## Screening crystals of space group F-43m for a given formation energy

The aim is to find, among 14 crystals of space group F-43m, one whose formation energy equals -0.52 eV/atom within 0.10 eV/atom. Candidates are calculated one at a time with PBEsol, using Quantum ESPRESSO 7.5. For each candidate, the mean nearest-neighbour distance from earlier calculations is given below.

```
candidate	mean nearest-neighbour distance (Å)
KLaTaFeO6	2.1358
Mn5ZnO8	1.9418
KSrNbBiO6	2.1872
Li6AsClO5	1.9312
NaLiTi4O8	2.0050
Be5Pt	2.2164
KLiTaNbO6	2.1384
SrCaScReO6	2.1144
CsRbInAgI6	3.1648
TaCdSbO6	2.0448
CrCdFeCo	2.6063
VInAgF6	2.0353
Li2GaRh	2.5591
GaInAgPt	2.8190
```

The choice of candidates follows a trend from earlier results for crystals of space group F-43m: a larger mean nearest-neighbour distance mostly comes with a higher formation energy.

1. We start with TaCdSbO6, which gives -1.77 eV/atom.
2. Since the result falls short of the target, the next candidate has a larger mean nearest-neighbour distance. This is Li2GaRh (2.5591 Å), which gives -0.46 eV/atom.

With a result matching -0.52 eV/atom, this crystal is the one sought, identified after two runs.